At which biaxial strain in the (111) plane does the volume per atom of BeTe (zinc blende) reach 22.95 Å³, within 0.04 Å³? Calculations with r2SCAN in the unnamed code answer this. Runs are possible only at -0.8, 0, +0.8 and +1.6 %.

First run: -0.8 %. Result: 22.34 Å³.

The value so far is too low. We know that stretching a crystal usually gives it more volume. So the next setting is +0.8 %. It gives 22.93 Å³.

This is within the tolerance of the target value. We stop here after two runs.